**Adjusting the strain normal to the plane of Zr5Al2C3 (R-3m) by varying the biaxial strain in the (0001) plane**

The question is at which biaxial strain in the (0001) plane the strain normal to the plane of Zr5Al2C3 (R-3m) reaches 0.273 %, within 0.060 %. Calculations with PBEsol in the unnamed code provide the answer. Only the settings -1, -0.5, +0.5 and +1 % can be examined, as the runs are restricted to these values.

The value obtained at −1 %, the starting point, is 0.568 %.

Because a crystal that is stretched in a plane usually gets thinner across it, a result that is too high points to the side of the range where +0.5 % lies, and the run at that setting gave −0.285 %.

The straight line connecting the two latest results crosses the target at about −0.48 %, and the nearest available choice, −0.5 %, gives 0.281 %.

This lies within the tolerance, and the search ended there.